At which pressure does the lattice parameter a of ThB12 (Fm-3m) reach 7.557 Å, within 0.005 Å? We answer this with vdW-DF-cx calculations in VASP. We can only run the calculations at 0, 2.5, 5 and 10 GPa.

We start at 0 GPa. The result is 7.596 Å. So far the result is too high. We know that pressure usually shortens the lattice parameters. This points to 5 GPa, which gives 7.544 Å. Between 0 GPa and 5 GPa the value crosses the target. The next run, at 2.5 GPa, gives 7.569 Å. Neighbouring settings 2.5 GPa and 5 GPa bracket the target of 7.557 Å. Neither result is close enough. The nearer one is 2.5 GPa, with 7.569 Å. A straight line between them meets the target at about 3.7 GPa.